**Determination of the share of Cd replaced by Mg that gave CdTe (wurtzite) the wanted volume per atom**

The objective was a volume per atom of 34.250 Å³ (tolerance 0.050 Å³) for CdTe (wurtzite), adjusted through the share of Cd replaced by Mg. Runs were done in UPET 0.3.1 with PET-OMAD-S. Only the settings 0, 25, 50, 75 and 100 % were available for runs.

The first run, at 100 %, gave 33.337 Å³. Since the first run was already at the limit of the range and gave too low a value, the remaining settings all lay in one direction. 75 % was selected next. Result: 33.567 Å³. The last two runs, joined by a straight line, indicated about 1 %. At 0 %, the closest available, the result was 34.269 Å³. The tolerance was met, and the search ended here.